### Searching crystals that contain nickel for a wanted minimum optical phonon frequency

Among 15 crystals that contain nickel, we look for a minimum optical phonon frequency of 62 cm⁻¹. Anything within 5 cm⁻¹ will do. The minimum optical phonon frequency comes from HSE06 calculations in the unnamed plane-wave code, done for one candidate after another.

Each candidate's volume per atom is known from earlier calculations. The table lists them.

```
candidate            volume per atom (Å³)
CoNiO2 (R-3m)                       9.434
Ti2NiMo (P4/mmm)                   14.559
BaZn2Ni (R3m)                      23.167
NiSn (NiAs type)                   16.889
InNiSn (I4/mmm)                    19.270
AlNi4Ge3 (Im-3m)                   12.172
Ba3Ni (Cmmm)                       50.746
Al4CoNi3 (P4/mmm)                  11.842
Al2NiCu (Heusler)                  12.391
Al2NiRh (Heusler)                  12.556
InNiCuPd (Pmmm)                    14.278
ZrNi6Si4 (P-6m2)                   11.963
Ta2Al3Ni (P6_3/mmc)                14.589
Al4CoNi2Rh (Pmmm)                  12.001
NiCuPdSn (Pmmm)                    14.257
```

We can use a trend seen in crystals that contain nickel. Those with a larger volume per atom mostly have a lower minimum optical phonon frequency.

The first candidate is Ba3Ni. Its minimum optical phonon frequency comes out at 41 cm⁻¹. To bring the value up, the next candidate has a smaller volume per atom: BaZn2Ni (23.167 Å³). The result is 40 cm⁻¹. With BaZn2Ni, we got further from the target, not closer. The rule of thumb failed here. Other factors matter besides the volume per atom. The search continues. Since the value is too low, a crystal with a smaller volume per atom is chosen next. This is InNiSn, with 19.270 Å³, and it gives 65 cm⁻¹. So this is the crystal that matches the target of 62 cm⁻¹. The search ends.